The goal here is to find, among 8 crystals that contain tin, a crystal with a band gap of 1.09 eV, within 0.07 eV. Each candidate is calculated separately with AM05 in ABINIT 10.8.3. Note the two steps: the structures were relaxed with r2SCAN, and the properties were calculated afterwards with a different method. Before the search begins, the mean atomic mass is known for every candidate. The table lists these values.

| candidate | structure | mean atomic mass (u) |
|---|---|---|
| Rb2SnBr6 | Fm-3m | 85 |
| CsSnIBr2 | P4/mmm | 108 |
| Ti2SiSnO8 | Imm2 | 31 |
| SnO2 | P4_2/nmc | 50 |
| SiGe2SnO8 | Imm2 | 35 |
| GeSn | Amm2 | 96 |
| SnSiO4 | P2 | 35 |
| In3Ag2Sn | C2/m | 113 |

The choice of candidate is guided by earlier results for crystals that contain tin, in which a higher mean atomic mass mostly came with a smaller band gap.

The first candidate is SnSiO4, with a band gap of 2.28 eV. Too high. The next choice is GeSn, with a higher mean atomic mass of 96 u, and it yields 0.00 eV. The value falls short of the target, so we go to a lower mean atomic mass. For SnO2 (mean atomic mass 50 u), the result is 1.09 eV. With a result this close to 1.09 eV, this crystal is the answer, found after three runs.